# Share of Si replaced by Ge needed for a target lattice parameter b of WSi2 (I4/mmm)

Task: set the share of Si replaced by Ge so that the lattice parameter b of WSi2 (I4/mmm) is 4.625 Å, within 0.007 Å. Method: PBEsol. Program: the unnamed code. The available settings are 0, 12.5, 62.5, 87.5 and 100 %. No other setting can be run.

Start at 12.5 %. The run gives 4.549 Å.

Too low. With one run, the way to go is unclear. The second run, at 87.5 %, gives 4.657 Å.

The last two runs define a straight line. It meets the target near 65 %. The closest setting is 62.5 %, which gives 4.622 Å.

This is close enough. The search stops.